Choice of the pressure for a wanted density in ZrNb4VN6 (P3m1)

For ZrNb4VN6 (P3m1), a density of 7.81 g/cm³ is wanted, within 0.02 g/cm³. The pressure that gives it is found from PET-OMat-S calculations in UPET 0.3.1. Runs are possible only at 0, 4, 8 and 12 GPa.

The search is started at 0 GPa. The result is 7.59 g/cm³. The present value is too low. The side to search is set by a known relation: pressure raises the density. Accordingly 4 GPa is used. It yields 7.71 g/cm³.

A straight line through the last two runs reaches the target at about 7.3 GPa. The nearest available setting is 8 GPa. It gives 7.82 g/cm³. The target of 7.81 g/cm³ is therefore reached within the tolerance. The search stops here.